At which volume per atom does HgTe (rock salt) have a pressure of −3.0 GPa? Tolerance 0.3 GPa. Runs use HSE06 in the unnamed plane-wave code. The available settings are 27.555, 30.228, 30.871, 32.157 and 34.087 Å³. Nothing in between can be run.

First run at 34.087 Å³: −5.6 GPa.

So far the value is too low. We know that a smaller volume means a higher pressure. That points to 32.157 Å³, which gives −4.3 GPa.

By a straight line through the last two points, the target lies at about 30.23 Å³. The run at 30.228 Å³, the closest setting available, gives −2.3 GPa.

From a straight line through the last two results: about 30.90 Å³. Nearest setting, 30.871 Å³, gives −3.1 GPa.

This meets the target of −3.0 GPa. Done after four runs.